Among 11 crystals of three elements, one with a maximum zone-centre phonon frequency without LO shift of 592.8 cm⁻¹, within 20.0 cm⁻¹, was sought. Each candidate was calculated in turn with PET-MAD-S 1.6 in UPET 0.3.1.

Before the search, the volume per atom of each candidate was already known from earlier calculations:

```
candidate	structure	volume per atom (Å³)
MgPbF4	Pmn2_1	12.98
MgNbMo2	P2/m	16.75
RuWO4	P-42_1m	10.89
Nb4CN2	I4/mmm	12.27
TaMo5N6	C2/m	10.14
TaWMo2	P2/m	16.28
ScZn2Au	Heusler	16.08
MgPb2F6	P-3m1	15.08
AlWC2	P3m1	12.54
Al3Ga3Au2	P-4m2	16.06
InAsF4	Cmmm	18.47
```

In earlier results for crystals of three elements, those with a larger volume per atom mostly had a lower maximum zone-centre phonon frequency without LO shift, and this trend guided the search.

The search began with ScZn2Au, whose maximum zone-centre phonon frequency without LO shift came out as 249.1 cm⁻¹. This was too low, so a crystal with a smaller volume per atom came next: RuWO4, with a volume per atom of 10.89 Å³. It gave 793.8 cm⁻¹. A linear estimate from the last two results placed the target near a volume per atom of 12.81 Å³. The closest remaining candidate was MgPbF4, at 12.98 Å³, which gave 492.0 cm⁻¹. A straight line through the last two results put the target at a volume per atom of about 12.28 Å³. Of the crystals left, Nb4CN2 came nearest (12.27 Å³), and it gave 603.8 cm⁻¹. This was the crystal that had been looked for, and the search ended after four runs.